# Identification of a crystal with a specified elastic constant C11 among crystals that contain antimony

It is asked which of 12 crystals that contain antimony has an elastic constant C11 of 269.65 GPa, within 8.00 GPa. The elastic constant C11 is calculated with PET-OMat-S in UPET for one candidate at a time.

Earlier calculations provide the volume per atom for every candidate. These values are collected in the following table.

| candidate | volume per atom (Å³) |
|---|---|
| Al2GaSbN4 (P3m1) | 12.8 |
| In2SbP (P-4m2) | 31.3 |
| Al2InSb2As (I-4m2) | 29.7 |
| GaIn3Sb4 (P-43m) | 34.9 |
| B4SbAsP2 (R3m) | 13.9 |
| AlIn6Sb4P3 (R3m) | 31.2 |
| GaSb (wurtzite) | 30.0 |
| GaB3SbN3 (R3m) | 15.5 |
| La2NiCuSb4 (P-4m2) | 24.7 |
| Ga3BiSbP (P3m1) | 28.1 |
| Al4Sb3As (R3m) | 28.5 |
| InPd2BiSb2 (R3m) | 24.4 |

The choice is guided by a trend seen in earlier results for crystals that contain antimony: among them, a larger volume per atom mostly goes with a lower elastic constant C11.

1. For the first candidate, Al4Sb3As, the calculation gives 95.91 GPa.
2. Since the value falls short of the target, a candidate with a smaller volume per atom is chosen, namely Al2GaSbN4 (12.8 Å³). The calculation yields 263.13 GPa.

Since this value lies within the tolerance, the crystal is identified as the one that was sought, two runs having been made in all.